Finding the pressure at which SnS2 (P6_3mc) reaches a target minimum direct gap

Using VASP 6.6.1 with rev-vdW-DF2, we search for the pressure that gives SnS2 (P6_3mc) a minimum direct gap of 1.33 eV, accepting any result within 0.01 eV of this value. Only the settings 0, 2, 4, 6 and 8 GPa are admissible in the runs, which means that the search proceeds over these values alone.

We begin at 4 GPa, where the calculation yields 1.15 eV. Because the value is too low and the direction of the change is not yet known, a second calculation is carried out at 2 GPa, giving 1.22 eV.

A linear estimate based on the two latest runs puts the target near -1.1 GPa. Running at 0 GPa, the nearest available setting, we obtain 1.33 eV. Since this falls inside the tolerance, the search ends, after three runs in total.